### Targeting a prescribed Poisson's ratio of ZnSe (zinc blende) via the share of Zn replaced by Mg

We determine the share of Zn replaced by Mg at which the Poisson's ratio of ZnSe (zinc blende) reaches 0.3594 within 0.0030, using PBEsol calculations in VASP. Calculations are available only at the following settings: 0, 25, 50, 75 and 100 %.

The search starts at 25 %, giving 0.3258. Since the value is too low and its dependence on the setting is unknown, a second point at 0 % is calculated: 0.3068. The linear estimate is 69 %. The nearest setting, 75 %, is calculated next and gives 0.3508. Taking the last two results as linear gives about 90 % for the target. The nearest available setting is 100 %, with 0.3577. This meets the target of 0.3594 within tolerance, and the search stops.